Goal: the isotropic strain at which the energy above the undeformed crystal of InP (zinc blende) reaches 41 meV/atom, within 2 meV/atom. Calculations use r2SCAN in the unnamed plane-wave code. The available settings are +0.5, +1, +1.5, +2, +2.5 and +3 %. No others can be run.

The search starts at +1 %, which gives 5 meV/atom. Current value: too low. Since the energy rises as the crystal is deformed further, the search moves toward +2 %. The run at +2 % gives 18 meV/atom.

The last step went the right way but not far enough. The next run is at +3 %. It gives 40 meV/atom. The value is within the tolerance. The target was 41 meV/atom. Runs made: three runs.